Among 10 films with (110) faces that contain titanium, a crystal with a density of states near the Fermi level of 1.361 states/eV per atom, within 0.040 states/eV per atom, is sought. Candidates are calculated one after the other with PBEsol in the unnamed plane-wave code. Below, the candidates are listed together with their mean nearest-neighbour distance, known from earlier calculations.

\begin{tabular}{lrrr}
\hline
candidate & crystal structure & film & mean nearest-neighbour distance (Å) \\
\hline
MgTi(110) & CsCl type & 14.1 Å & 2.77 \\
HfTiSi4(110) & F222 & 4.2 Å & 2.46 \\
TiTaAlSi3(110) & – & 8 Å, Al at the surface & 2.53 \\
TiAl2Ag(110) & P4/mmm & 8.1 Å & 2.75 \\
ZrTi2N3(110) & I4/mmm & 4.4 Å & 2.09 \\
Ti(110) & fcc & 4.3 Å & 2.71 \\
Ti4Al6Rh5Ru5(110) & – & 10 Å, Ti at the surface & 2.54 \\
Hf2TiC3(110) & I4/mmm & 9.1 Å & 2.19 \\
Zr3Ti2C5(110) & – & 8 Å, Ti at the surface & 2.18 \\
Ti3CuAu2(110) & – & 7 Å, Cu at the surface & 2.60 \\
\hline
\end{tabular}

The selection is guided by a trend seen in earlier results for films with (110) faces that contain titanium: where the mean nearest-neighbour distance is larger, the density of states near the Fermi level is mostly higher as well.

A first calculation was made for ZrTi2N3(110), giving 0.507 states/eV per atom. Since the result was too low, Ti3CuAu2(110) was chosen next for its larger mean nearest-neighbour distance of 2.60 Å. A value of 1.125 states/eV per atom was obtained. To bring the result up, a candidate with a larger mean nearest-neighbour distance is needed. The next calculation is for TiAl2Ag(110), with a mean nearest-neighbour distance of 2.75 Å, and gives 0.678 states/eV per atom. With TiAl2Ag(110), the result moved in the wrong direction, contrary to the rule of thumb. The mean nearest-neighbour distance alone is evidently not decisive, and the search was carried on. Since the result was too low, MgTi(110) was chosen next for its larger mean nearest-neighbour distance of 2.77 Å. A value of 1.387 states/eV per atom was obtained. Since this crystal meets the target, it is taken as the result of the search, which required four runs.